## Searching over the biaxial strain in its plane for a wanted ionisation energy of BiSbSe3 (single layer)

The ionisation energy of BiSbSe3 (single layer) depends on the biaxial strain in its plane. We look for the biaxial strain in its plane that gives 5.481 eV, within 0.006 eV. For this we run PBE calculations in GPAW 26.7.0 with local orbitals. The runs are limited to 0, +1, +2 and +3 %.

A first run at 0 % gives 5.436 eV. The first run was made at an extreme setting. Its result was too low. That leaves only the settings on one side. The next choice is +2 %, which gives 5.500 eV.

By a straight line through the last two points, the target lies at about +1.4 %. We run at +1 %, the nearest setting. This gives 5.469 eV. The settings +1 % and +2 % are neighbours. The target of 5.481 eV lies between their results. Neither result is within the tolerance. The closer one is +1 %, with 5.469 eV. A straight line between the two results reaches 5.481 eV at about +1.4 %.